**Searching crystals of space group Cmmm for a target maximum zone-centre phonon frequency without LO shift**

This search goes through 13 crystals of space group Cmmm looking for a maximum zone-centre phonon frequency without LO shift of 375.52 cm⁻¹, within 20.00 cm⁻¹. We run PET-OMat-S in UPET on one candidate at a time.

Earlier calculations already give the volume per atom of each candidate, listed below.

| candidate | volume per atom (Å³) |
|---|---|
| MnCrS4 | 17.553 |
| AlMo2B2 | 11.096 |
| Fe7Co | 11.430 |
| SiGeO4 | 8.869 |
| AlNiCu2 | 12.128 |
| Ti3Mn | 15.388 |
| Fe3Co2Pt | 12.440 |
| NbV3O8 | 10.943 |
| TaZn2 | 15.647 |
| TiW | 16.222 |
| In2CoAu | 20.436 |
| CrPbO4 | 12.191 |
| Al2CoNi | 11.844 |

Previous calculations on crystals of space group Cmmm show a pattern: where the volume per atom is larger, the maximum zone-centre phonon frequency without LO shift is mostly lower. This steers our choice. The search opens with SiGeO4. Its maximum zone-centre phonon frequency without LO shift is 839.63 cm⁻¹. To bring the value down to the target, we chose a crystal with a larger volume per atom, namely Ti3Mn at 15.388 Å³. The result is 251.01 cm⁻¹. The value is too low, so we went for Fe3Co2Pt, which has a smaller volume per atom of 12.440 Å³. It gives 254.04 cm⁻¹. Too low. Going to a smaller volume per atom, we tried NbV3O8 (10.943 Å³) and got 802.63 cm⁻¹. Drawing a straight line through the two latest results, the target should sit at a volume per atom of roughly 12.109 Å³. Among those left, AlNiCu2 is nearest at 12.128 Å³. Its result is 316.19 cm⁻¹. The straight line through the last two results reaches the target at a volume per atom of about 11.983 Å³, so Al2CoNi, with 11.844 Å³, is next. It comes out at 371.23 cm⁻¹. With that, we have found the crystal we wanted, and no further candidates need checking.